**A maximum zone-centre phonon frequency without LO shift target and a screen of crystals of four elements**

The question is which of 11 crystals of four elements has a maximum zone-centre phonon frequency without LO shift of 903 cm⁻¹, within 20 cm⁻¹. The maximum zone-centre phonon frequency without LO shift is calculated with SevenNet-0+D3(BJ) in SevenNet, one candidate at a time.

From earlier calculations, the mean nearest-neighbour distance of each candidate is already known:

\begin{tabular}{lrr}
\hline
candidate & structure & mean nearest-neighbour distance (Å) \\
\hline
MgZrTa2O8 & Cm & 1.96 \\
Ba3ZrHf2O9 & P-3m1 & 2.27 \\
LiTi2BiO6 & P4/mmm & 2.08 \\
ZrHfGe2O8 & I-4m2 & 1.82 \\
Sr2NbBiO6 & Amm2 & 2.05 \\
Ga3In5Se5S3 & Pm & 2.50 \\
HfSn3SeS7 & P3m1 & 2.58 \\
Ti2SnPb3O9 & Cmmm & 2.12 \\
NbInP2Br2 & Pm & 2.51 \\
HfTi2Pb3O9 & Cmmm & 2.11 \\
ScAlGaN3 & Cc & 1.93 \\
\hline
\end{tabular}

Going by earlier results for crystals of four elements, those with a larger mean nearest-neighbour distance mostly have a lower maximum zone-centre phonon frequency without LO shift. This guides which one to try.

The first candidate is Ti2SnPb3O9, and its maximum zone-centre phonon frequency without LO shift comes out as 762 cm⁻¹.

That is too low, so a crystal with a smaller mean nearest-neighbour distance comes next: MgZrTa2O8, whose mean nearest-neighbour distance is 1.96 Å. It gives 941 cm⁻¹.

Based on a straight line through the previous two results, a mean nearest-neighbour distance of about 1.99 Å should do it. That makes Sr2NbBiO6 (2.05 Å) the best choice left, and it gives 804 cm⁻¹.

So the search ends without a match. Going by the results so far and the rule that guided the search, the crystal we want should have a mean nearest-neighbour distance between 1.96 Å and 2.05 Å, but none of the untried candidates lies in that window. The closest I got was MgZrTa2O8, at 941 cm⁻¹.